Finding a crystal with a set longitudinal speed of sound among crystals that contain lithium

Which of 9 crystals that contain lithium reaches a longitudinal speed of sound of 4.47 km/s? A deviation of up to 0.05 km/s is accepted. The candidates are calculated one after the other, using r2SCAN in GPAW.

Input data: the volume per atom of each candidate, from earlier calculations.

```
candidate	structure	volume per atom (Å³)
Li2AlPt	F-43m	13.710
LiGa2Co	Heusler	12.347
Li2CuSn	F-43m	15.437
Li2Zn2SbP	P-4m2	18.293
LiRu2W	Heusler	13.603
Li4Br3Cl	Pm-3m	19.794
LiPb	P4/mmm	22.254
LiPd2Si	Heusler	12.995
Li2BrCl	P4/mmm	18.809
```

Earlier results cover crystals that contain lithium. Within this group, the longitudinal speed of sound is mostly lower when the volume per atom is larger. This trend guides the next choice. First, LiPd2Si is tried. Its longitudinal speed of sound is 5.19 km/s. Since the value is too high, Li2CuSn follows. Its volume per atom of 15.437 Å³ is larger. The calculation gives 4.48 km/s. The condition is fulfilled by this crystal. No further candidates are examined.